Using r2SCAN in VASP, the biaxial strain in the (010) plane was adjusted from run to run to bring the strain normal to the plane of Si4Ge3Sn2C3 (Cm) to -1.3 %, within 0.1 %. The available settings are limited to -2.4, -1.2, +1.2 and +2.4 %.

The search begins at -1.2 %, which yields 0.7 %.

The current value is too high, and a crystal that is stretched in a plane usually gets thinner across it. The search therefore continued with +2.4 %, which produced -1.3 %.

As this is close enough to the target of -1.3 %, no further runs were needed.